Our task is to find the number of layers that brings the ionisation energy of SnSeS (P2/m) to 6.06 eV, within 0.01 eV. Each trial is a calculation with PBEsol+D3, run in GPAW 26.7.0. Before these calculations, each structure had been relaxed with PBE+D3(BJ). The choice is restricted. Runs are possible at 1, 2, 3 and 5 layers, and not at values in between.

The search begins at 3 layers, and this run gives 5.98 eV. Too low. Since one run gives no direction, the next run is at 2 layers, and it yields 6.00 eV.

The change helped, yet the target is still ahead. The next run, at 1 layer, yields 6.06 eV. We are now within the tolerance, and the search is complete.